Out of 12 crystals that contain tellurium, which one has a mean nearest-neighbour distance of 2.6457 Å (within 0.0200 Å)? To find out, we calculated the mean nearest-neighbour distance for the candidates one after the other, using r2SCAN+D3(BJ) in GPAW 26.7.0. We already have the mean atomic mass for all candidates. It is given in the following table.

| candidate | structure | mean atomic mass (u) |
|---|---|---|
| NbAlTe2Se2 | P-6m2 | 88.84 |
| ScInTe3 | P3m1 | 108.52 |
| PbTe | zinc blende | 167.40 |
| WTeSe | P6_3mc | 130.14 |
| Ge4TeSe4S3 | P3m1 | 69.18 |
| BiSbTeSe2 | R3m | 123.26 |
| MoTeS | P6_3mc | 85.20 |
| Al2TeSe | P-3m1 | 65.13 |
| Ga2HgTe4 | I-4 | 121.49 |
| AlPTe4 | I222 | 94.73 |
| NbRhTe2Se2 | Pm | 101.49 |
| NbPt2Te3Se3 | P3m1 | 122.53 |

To pick candidates, we used a trend from earlier results for crystals that contain tellurium. There, a higher mean atomic mass mostly comes with a larger mean nearest-neighbour distance.

The first candidate is Al2TeSe, and its mean nearest-neighbour distance comes out as 2.5454 Å.

The result is too low. MoTeS, with a mean atomic mass of 85.20 u, is a candidate with a higher mean atomic mass, and it gives 2.5170 Å.

This goes against the rule of thumb: MoTeS takes us further from the target. Clearly the mean atomic mass does not decide everything, so we continued. Since the result is too low, a candidate with a higher mean atomic mass was selected, namely NbRhTe2Se2 (101.49 u), which gives 2.5781 Å.

A linear estimate based on the last two results gives a mean atomic mass of about 119.51 u. Of the remaining crystals, Ga2HgTe4 is closest at 121.49 u, and its result is 2.6540 Å.

This matches 2.6457 Å within the tolerance, so the search is over.